Density of TaW4CN4 (P-6m2) as a function of biaxial strain in the (0001) plane

This section finds, by PET-OMAD-S calculations in UPET 0.3.1, the biaxial strain in the (0001) plane at which the density of TaW4CN4 (P-6m2) comes within 0.03 g/cm³ of 15.74 g/cm³. Calculations are available only at 0, +1, +2 and +3 %.

The search begins at 0 % with a result of 15.95 g/cm³.

The result is too high. The next setting, +2 %, was taken on the side indicated by the fact that stretching a crystal usually lowers its density. It gave 15.56 g/cm³.

A straight line through the last two results puts the target near +1.1 %. At +1 %, the nearest setting available, the value is 15.75 g/cm³.

The deviation from the target 15.74 g/cm³ is within the tolerance, so the search stops here.